I ask at which share of Te replaced by S the mean nearest-neighbour distance of PbTe (rock salt) reaches 2.9903 Å, within 0.0100 Å, and answer this with r2SCAN calculations in VASP 6.6.1. Calculations were feasible at 0, 25, 50, 75 and 100 % and at no other setting.

The initial run at 75 % gives a value of 3.0723 Å. The value so far exceeds the target. To find the right direction, I make a second run at 50 % and find 3.1437 Å. The previous step led away from the target. A run on the other side, at 100 %, yields 2.9896 Å. This is close enough to 2.9903 Å to meet the tolerance, and I stopped there.